# Picking out one of the crystals that contain indium by its formation energy

The goal is a formation energy of -0.5443 eV/atom, with a tolerance of 0.0600 eV/atom, among 12 crystals that contain indium. We work through them one by one with PBE+D3 calculations in SIESTA. From earlier calculations, we already know the mean nearest-neighbour distance of each candidate:

| candidate | structure | mean nearest-neighbour distance (Å) |
|---|---|---|
| InAgP2O6 | C2 | 1.740 |
| Ga3InN4 | P-43m | 2.006 |
| Ga7InSe4S4 | Cm | 2.435 |
| In3BP4 | P-43m | 2.256 |
| Al2In3Sb3As2 | R3m | 2.678 |
| In2AsP | P-4m2 | 2.608 |
| AlGa2InO6 | R3 | 1.953 |
| Ga3In2Sb5 | C2 | 2.724 |
| In8Te3Se3S2 | Pm | 2.705 |
| AlGaIn2Sb4 | Cm | 2.727 |
| AlGaInN3 | Cm | 1.961 |
| In3Sb3Te5SeS3 | Cm | 2.818 |

So for crystals that contain indium, the earlier results suggest a rule: when the mean nearest-neighbour distance is larger, the formation energy is mostly higher too. We use that to pick candidates.

So we try Ga3In2Sb5 first, and the formation energy is -0.1516 eV/atom.

We're over the target, so the next candidate should have a smaller mean nearest-neighbour distance. In2AsP has 2.608 Å, and it comes out at -0.2534 eV/atom.

Fitting a straight line through the last two results gives a mean nearest-neighbour distance near 2.277 Å. We pick In3BP4, at 2.256 Å, the nearest one left, and get -0.1100 eV/atom.

Against what the rule of thumb suggests, In3BP4 takes us further from the target, which shows the mean nearest-neighbour distance isn't the whole story. Since that's too high, we look for a smaller mean nearest-neighbour distance. For Ga3InN4 the mean nearest-neighbour distance is 2.006 Å, and the result is -0.5027 eV/atom.

This is close enough to the target of -0.5443 eV/atom, so the search can stop with this crystal.